The aim is a uniaxial stress of -0.33 GPa for Rb2SiF6 (Fm-3m), with a tolerance of 0.03 GPa. The required strain along [111] under uniaxial stress is located by a series of PET-MAD-S 1.6 calculations in UPET 0.3.1. The settings considered here are restricted to -1, -0.5, +0.5 and +1 %.

A first calculation at +1 % gives 0.28 GPa.

It is known that more stretching needs more tensile stress. With the current value too high, the calculation was therefore repeated at -0.5 %, which yielded -0.16 GPa.

A linear estimate from the last two runs places the target near -1.08 %. The closest setting available is -1 %, and it yields -0.31 GPa.

This lies within the tolerance, and the search was concluded after three runs.